# Adjusting biaxial strain in the (001) plane to reach a target density in MgNi3C (Pm-3m)

This search looks for the biaxial strain in the (001) plane that brings the density of MgNi3C (Pm-3m) to 6.413 g/cm³ within 0.005 g/cm³. All runs use SevenNet-0 in SevenNet 0.13.0. For now, the runs are limited to the settings -2.4, -1.6, -0.8 and 0 %.

A first run at 0 % comes out at 6.371 g/cm³.

Our value at this stage is too low, and stretching a crystal usually lowers its density. The next setting is therefore −0.8 %, with a result of 6.410 g/cm³. That is close enough to 6.413 g/cm³, and the search stops after two runs.